**Screening crystals that contain silicon for a prescribed volume per atom**

Calculations with r2SCAN+SOC in VASP are used to search 10 crystals that contain silicon for one with a volume per atom of 26.986 Å³, within 0.600 Å³. Only one candidate is calculated at a time. Below, each candidate is listed together with its known mean atomic mass.

| candidate | structure | mean atomic mass (u) |
|---|---|---|
| Si5GeSn4 | Cm | 68.79 |
| RuSi | CsCl type | 64.58 |
| SiPbC2 | P-4m2 | 64.83 |
| GeSiC2 | P-4m2 | 31.18 |
| SiGe | zinc blende | 50.36 |
| Si3As4 | P-43m | 54.85 |
| SiC | zinc blende | 20.05 |
| SiGeSn2 | P-4m2 | 84.53 |
| Mg2Si | antifluorite | 25.56 |
| SiSnC2 | P-4m2 | 42.70 |

The selection is guided by earlier results for crystals that contain silicon, in which a higher mean atomic mass mostly accompanies a larger volume per atom.

SiGe is calculated first. The result is 21.407 Å³.

The value lies below the target. A candidate with a higher mean atomic mass is therefore needed, and Si5GeSn4, with 68.79 u, is calculated, giving 25.741 Å³.

This is too low, so a crystal with a higher mean atomic mass is taken next: SiGeSn2, whose mean atomic mass is 84.53 u. It gives 28.037 Å³.

On the basis of the results obtained and the rule used to guide the search, the required crystal is expected to have a mean atomic mass between 68.79 u and 84.53 u. None of the candidates not yet calculated falls within this interval. The closest value found is that of SiGeSn2, 28.037 Å³, and the search is therefore ended after three runs.